### Finding the pressure at which PHF2 (P2_12_12_1) reaches a chosen minimum direct gap

The task is to find the pressure at which PHF2 (P2_12_12_1) has a minimum direct gap of 2.667 eV, allowing a deviation of 0.070 eV. To do so, we perform calculations with r2SCAN in Quantum ESPRESSO 7.5. The crystal structures used here had previously been relaxed with r2SCAN+D3(BJ). It should be kept in mind that runs are possible at 0, 1.5, 3 and 6 GPa and at no other settings.

We begin at 3 GPa and obtain 2.868 eV. The result exceeds the target. With only one point, the right direction is unknown, so a second calculation follows at 1.5 GPa. It gives 3.111 eV.

We moved in the wrong direction, so the next setting is 6 GPa, on the other side. There we find 2.527 eV. The results for 3 GPa and 6 GPa bracket the target of 2.667 eV, and there is no setting between them. Neither result lies within the tolerance. The best we can report is 6 GPa, which gives 2.527 eV, together with a linear estimate of about 4.8 GPa for the setting that would meet the target.